### Determination of the strain along [1-100] under uniaxial stress yielding a specified volume per atom for AlCu (WC type)

The question is at which strain along [1-100] under uniaxial stress the volume per atom of AlCu (WC type) comes to 13.211 Å³, within 0.010 Å³. It was answered by calculations with r2SCAN using VASP. Runs are restricted to the settings -2, -1, 0, +1 and +2 %.

A first run was made at 0 % and gave 13.250 Å³. The result up to this point was too high. This, together with the fact that stretching a crystal usually gives it more volume, led to −2 % being calculated next, and 13.148 Å³ was obtained. A linear estimate from the last two runs places the target near −0.8 %. The run was made at −1 %, the closest setting available, and gave 13.205 Å³. This result is within the tolerance, so the search was concluded.

The calculations described above are collected in the table that follows, in the order in which they were made.

```
strain (%)  volume per atom (Å³)
0                         13.250
−2                        13.148
−1                        13.205
```